### Which of the crystals that contain niobium has the basal-plane phonon-limited resistivity at 300 K I want?

The aim is a crystal with a basal-plane phonon-limited resistivity at 300 K of 86 μΩ cm, within 1 μΩ cm, chosen from 11 crystals that contain niobium. Candidates are calculated one by one with PBEsol in the unnamed code. Here is the Drude plasma energy of each candidate, as found in earlier calculations.

| candidate | Drude plasma energy (eV) |
|---|---|
| NbMoSiC (P3m1) | 3.656 |
| TaNb2Mo3 (P4/mmm) | 8.052 |
| Ti2NbCN2 (I4/mmm) | 6.478 |
| TiNbAl2 (I-4m2) | 3.816 |
| Ta2NbMo3 (P4/mmm) | 7.928 |
| HfNbB2 (R-3m) | 6.065 |
| Ta2Nb3 (R-3m) | 7.346 |
| NbMo5 (P4/mmm) | 7.802 |
| Nb3AlRu2 (P4/mmm) | 4.357 |
| NbAlRh2 (P4/mmm) | 6.313 |
| TaNbVC2 (R3m) | 4.832 |

Earlier results tell me that, for crystals that contain niobium, the basal-plane phonon-limited resistivity at 300 K mostly goes down when the Drude plasma energy goes up. This guides which candidate I try next.

For Ta2Nb3, the first candidate, I find 19 μΩ cm.

Since the value lies below the target, I choose a crystal with a lower Drude plasma energy. This is NbMoSiC (3.656 eV), which gives 86 μΩ cm.

That is within the tolerance, so this is the crystal I was looking for.